Using VASP at the PBE level, we search for the biaxial strain in the (001) plane at which the strain normal to the plane of AlNi (CsCl type) equals 0.8 % within 0.2 %. The set of settings at which runs were possible comprises -1, -0.5, +0.5 and +1 % and no others.

We begin at -1 %, which gives 1.6 %. The current value is too high. As a crystal that is stretched in a plane usually gets thinner across it, the appropriate next setting is -0.5 %, for which the calculation returned 0.8 %. This meets the target: at -0.5 %, the value is 0.8 %, after two runs in total.